### Search among films with (11-20) faces that contain phosphorus for a crystal with a set ionisation energy

It is to be found which of 10 films with (11-20) faces that contain phosphorus reaches an ionisation energy of 5.961 eV to within 0.020 eV. For this, HSE06@PBE calculations in GPAW are run on one candidate at a time. Prior to these calculations, all structures were relaxed with r2SCAN.

Earlier calculations provide the band gap of every candidate, as shown below.

```
candidate,crystal structure,film,band gap (eV)
AlInSbP(11-20),R3m,10.7 Å,1.39
In3AsP2(11-20),P3m1,4.2 Å,2.34
GaAlP2(11-20),P3m1,3.8 Å,2.89
GaInP2(11-20),R3m,4.0 Å,2.57
AlBPN(11-20),P3m1,9.5 Å,2.41
Mg2PCl(11-20),P-6m2,13.4 Å,2.33
GaP(11-20),wurtzite,7.7 Å,2.46
AlGa2AsP2(11-20),P3m1,5.9 Å,1.12
AlGaAsP(11-20),P3m1,5.9 Å,1.71
Al2GaAs2P(11-20),P3m1,5.9 Å,1.09
```

Among films with (11-20) faces that contain phosphorus, a larger band gap has mostly been found together with a higher ionisation energy in earlier results. The choice of the next candidate is guided by this.

A first calculation was made for AlGa2AsP2(11-20), giving 5.848 eV.

To bring the result up, a candidate with a larger band gap is needed. The next calculation is for AlInSbP(11-20), with a band gap of 1.39 eV, and gives 5.329 eV.

The result for AlInSbP(11-20) moved away from the target, against the rule of thumb, so the band gap is evidently not all that counts. The search was continued. Since the result was too low, GaAlP2(11-20) was chosen next for its larger band gap of 2.89 eV. A value of 6.357 eV was obtained.

A straight line through the last two results puts the target at a band gap of about 2.31 eV. Of the remaining candidates, Mg2PCl(11-20) comes nearest (2.33 eV), and it gave 5.442 eV.

A linear estimate from the last two results places the target near a band gap of 2.65 eV. The closest remaining candidate is GaInP2(11-20), at 2.57 eV, for which 5.963 eV was obtained.

This crystal is therefore taken to be the one sought, and the search is concluded after five runs.